### Biaxial strain in the (001) plane as a means to set the volume per atom of Co2RhRu (Cmmm)

We determine, with PBEsol in VASP 6.6.1, the biaxial strain in the (001) plane at which Co2RhRu (Cmmm) attains a volume per atom of 11.886 Å³ to within 0.030 Å³. Calculations are available only at -0.8, 0, +0.8 and +1.6 %.

The run at 0 % returns 11.812 Å³. The result so far is too low. Given that stretching a crystal usually gives it more volume, +1.6 % is run next and yields 12.075 Å³. A linear estimate from the last two runs points to about +0.45 %. We run the nearest setting, +0.8 %, and obtain 11.941 Å³. The search ends without a match. The target of 11.886 Å³ falls between the results for 0 % and +0.8 %, adjacent settings, yet neither is within tolerance. The nearest is +0.8 % (11.941 Å³). Interpolating linearly, the target would be reached at about +0.46 %.